Here the aim is to adjust the share of O replaced by F until the maximum gap near the Fermi level of Si3GeO8 (C2/m) comes within 0.09 eV of 2.37 eV. Each run is a calculation with PBE in the unnamed plane-wave code. It should be kept in mind that runs are possible at 0, 4.17, 6.25 and 12.5 % and at no other settings.

At 12.5 %, the calculated value is 1.80 eV. With the first run at an end of the range and its result too low, the remaining candidates lie on one side. 6.25 % is run next and gives 2.35 eV. This lies within the tolerance, and we stop the search at this point.